**Search among crystals of three elements for a wanted effective electron mass**

Using GPAW with revPBE, the effective electron mass was computed candidate by candidate to find which of 11 crystals of three elements comes to 0.242 mₑ within 0.010 mₑ. Prior to computing the properties, each structure was relaxed with PBE.

Earlier calculations provide the minimum direct gap of each candidate, as given in the table below.

| candidate | structure | minimum direct gap (eV) |
|---|---|---|
| ZnAl2O4 | spinel | 3.901 |
| Mg6TeSe5 | P3m1 | 1.747 |
| ScIn3O6 | R3 | 2.187 |
| K2SnI6 | P4/mnc | 0.730 |
| Zr3HfS8 | P-4m2 | 0.839 |
| HfGeO4 | P-4m2 | 1.045 |
| SiCO4 | Cmmm | 1.844 |
| HfTiS4 | P-4m2 | 0.396 |
| Al4As3P | Pmm2 | 1.524 |
| SiCO4 | C2 | 6.352 |
| HfGeO4 | P2_1/c | 2.447 |

Among crystals of three elements, a larger minimum direct gap has mostly gone with a larger effective electron mass in earlier results, and the choice of candidates follows this trend.

First in line is SiCO4 (Cmmm), yielding 0.470 mₑ.

Too high. A crystal with a smaller minimum direct gap is chosen, HfTiS4 (0.396 eV), and gives 0.153 mₑ.

From a straight line through the two most recent results, the target corresponds to a minimum direct gap of roughly 0.803 eV. The nearest remaining candidate, Zr3HfS8 (0.839 eV), gives 0.197 mₑ.

Next, Al4As3P is chosen, since its minimum direct gap of 1.524 eV lies nearest to 1.292 eV, where a straight line through the last two results meets the target. It gives 0.304 mₑ.

A straight line through the last two results puts the target at a minimum direct gap of about 1.127 eV. Of the remaining candidates, HfGeO4 (P-4m2) comes nearest (1.045 eV) and gives 0.247 mₑ.

Because this result lies within the tolerance, this crystal is the one sought, identified after five runs.